The task is to find, among 11 crystals of the CsCl type that contain silver, a crystal with a lattice parameter a of 3.2302 Å, within 0.0200 Å. We calculate the lattice parameter a for one candidate after another, with MACE-MPA-0 in MACE.

The following table shows the mean atomic mass for all candidates, taken as known.

| candidate | mean atomic mass (u) |
|---|---|
| CoAg | 83.40 |
| LuAg | 141.42 |
| CuAg | 85.71 |
| ScAg | 76.41 |
| AlAg | 67.43 |
| LiAg | 57.41 |
| AgMo | 101.91 |
| NbAg | 100.39 |
| AgPb | 157.53 |
| YAg | 98.39 |
| AgSn | 113.29 |

Among crystals of the CsCl type that contain silver, a higher mean atomic mass has mostly gone together with a larger lattice parameter a in earlier results. This helps us decide which candidate to try next.

1. The calculation for CuAg comes first and gives 3.1169 Å.
2. This is too low, so we turn to a crystal with a higher mean atomic mass: AgMo, whose mean atomic mass is 101.91 u. It gives 3.2457 Å.

With this, the target of 3.2302 Å is met, and the search among the crystals ends.